## Tuning the minimum direct gap of BN (P6_3/mmc) by biaxial strain in the (0001) plane

Calculations with WC in ABINIT are used to determine the biaxial strain in the (0001) plane at which BN (P6_3/mmc) has a minimum direct gap of 3.45 eV, within 0.01 eV. The calculations start from structures previously relaxed with rev-vdW-DF2. Calculations are available only at -1, -0.5, 0, +0.5 and +1 %, so the question can be answered only for these settings.

The search begins at 0 %, where the result is 3.47 eV. Too high a value after one run leaves the direction open, so −1 % is tried next and gives 3.55 eV.

The previous step was in the wrong direction. A run on the opposite side, at +0.5 %, yields 3.44 eV. Since the target of 3.45 eV is met within the tolerance, the search stops here.